The target was a volume per atom of 23.305 Å³, within 0.020 Å³, for NaCrTeS4 (P2/m), to be reached by choosing the strain along [010] under uniaxial stress. The calculations were done with SevenNet-0 in SevenNet 0.13.0. The settings open to the runs were limited to -4.5, -3, -1.5 and 0 %.

At -1.5 %, the first result was 23.462 Å³. The value so far was too high. Since stretching a crystal usually gives it more volume, the next run used -4.5 %, which gave 23.152 Å³. A linear estimate from the last two runs put the target at about -3.0 %, so the next run was at -3 %, the closest setting available. It gave 23.307 Å³. That value was close enough to 23.305 Å³, and the search stopped there, having taken three runs.

Every run mentioned above appears in the table below, in the order it was made.

| strain (%) | volume per atom (Å³) |
|---|---|
| -1.5 | 23.462 |
| -4.5 | 23.152 |
| -3 | 23.307 |